Finding the biaxial strain in the (001) plane that gives CoSi2 (fluorite) a chosen mean nearest-neighbour distance

The aim is a mean nearest-neighbour distance of 2.2949 Å for CoSi2 (fluorite), within 0.0007 Å, and the setting to vary is the biaxial strain in the (001) plane. Each run is an r2SCAN calculation in VASP 6.6.1. The runs I have available cover -3, -2, -1 and 0 % and nothing in between.

I begin at 0 %, which gives 2.3008 Å.

The current result is too high. I use the fact that stretching a crystal usually moves its atoms apart, so -1 % is the natural next step. It gives 2.2953 Å.

The result lies within the tolerance of the target, so I am done after two runs.